### A target longitudinal speed of sound among crystals that contain gallium

We are looking among 10 crystals that contain gallium for one with a longitudinal speed of sound of 3.813 km/s, give or take 0.090 km/s. Each candidate is calculated separately with r2SCAN in VASP.

For all candidates the mean atomic mass is known in advance:

```json
[
  {"candidate": "GaAlAs2", "structure": "R3m", "mean atomic mass (u)": 62},
  {"candidate": "Ga2In5Sb7", "structure": "R3m", "mean atomic mass (u)": 112},
  {"candidate": "Ga4InAs5", "structure": "I-4", "mean atomic mass (u)": 77},
  {"candidate": "GaIn2Bi2P", "structure": "I-4m2", "mean atomic mass (u)": 125},
  {"candidate": "GaIn2SbP2", "structure": "P3m1", "mean atomic mass (u)": 81},
  {"candidate": "Mg3GaN", "structure": "Pm-3m", "mean atomic mass (u)": 31},
  {"candidate": "AlGa2As2P", "structure": "Imm2", "mean atomic mass (u)": 58},
  {"candidate": "GaInSb2", "structure": "P3m1", "mean atomic mass (u)": 107},
  {"candidate": "GaAuTe2", "structure": "I-42d", "mean atomic mass (u)": 130},
  {"candidate": "GaInSb2", "structure": "R3m", "mean atomic mass (u)": 107}
]
```

In earlier results for crystals that contain gallium, the longitudinal speed of sound was mostly lower where the mean atomic mass was higher. This tells us which candidate to try next.

First up is AlGa2As2P, which gives 5.753 km/s.

Above the target, so a higher mean atomic mass is next: Ga2In5Sb7 with 112 u. Result: 3.709 km/s.

Too low, which points to a lower mean atomic mass. GaInSb2 (P3m1), at 107 u, gives 3.814 km/s.

That is close enough to 3.813 km/s. This crystal is the answer, and the search took three runs.